The task is to find the isotropic strain that brings the width of the top valence band of ZnSe (zinc blende) to 2.71 eV, within 0.03 eV. Each run uses PBEsol in the unnamed plane-wave code. Runs are possible at -3, -2.5, -2, -1, -0.5, 0, +0.5, +1, +1.5, +2 and +3 % only.

The search begins at +2 %, which yields 2.51 eV. The value is too low, and a single run gives no direction, so the next run uses 0 %. It yields 2.79 eV. The last two runs, joined by a straight line, point to about +0.57 %. The search takes +0.5 %, the nearest available, and obtains 2.72 eV. This result is close enough to 2.71 eV, and the search ends after three runs.